Calculations with CHGNet 0.3.0+D3(BJ) in the chgnet package, one candidate at a time, are used to find which of 15 crystals that contain aluminium has a mean nearest-neighbour distance of 1.9252 Å, allowing 0.0200 Å.

What is known beforehand is the mean atomic mass of each crystal, listed in the table below.

| candidate | structure | mean atomic mass (u) |
|---|---|---|
| YScAlN3 | I4mm | 34 |
| AlInO3 | Imma | 38 |
| AlCuW2O8 | P2 | 49 |
| AlCuS2 | I-42d | 39 |
| Al2GaAsP2 | Imm2 | 43 |
| AlCuS2 | Pmn2_1 | 39 |
| Al2Se3 | C2/m | 58 |
| Al2GaAs2P | P3m1 | 51 |
| ScAlN2 | R-3m | 25 |
| Al2GaN3 | P3m1 | 28 |
| AlInP2 | P-4m2 | 51 |
| ScAl4InN6 | Cm | 29 |
| AlInP2 | R3m | 51 |
| Sc3AlIn2N6 | C2/m | 40 |
| AlB5N6 | P-6m2 | 14 |

The choice is guided by a trend seen in earlier results for crystals that contain aluminium: those with a higher mean atomic mass mostly have a larger mean nearest-neighbour distance as well. For AlInO3, the first crystal tried, the result is 1.9500 Å. Being too high, the result points towards a lower mean atomic mass, so YScAlN3 is tried next. Its mean atomic mass is 34 u, and it yields 2.0476 Å. With YScAlN3, the value went the wrong way, which shows that the mean atomic mass is not the only thing that matters. Even so, the search carries on. Being too high, the result points towards a lower mean atomic mass, so Al2GaN3 is tried next. Its mean atomic mass is 28 u, and it yields 1.8973 Å. A linear estimate places the target at a mean atomic mass of around 29 u, so the next candidate is ScAl4InN6, whose mean atomic mass is 29 u. It gives 1.9302 Å. The result sits close enough to the target to settle the matter, and the search ends with this crystal after four runs.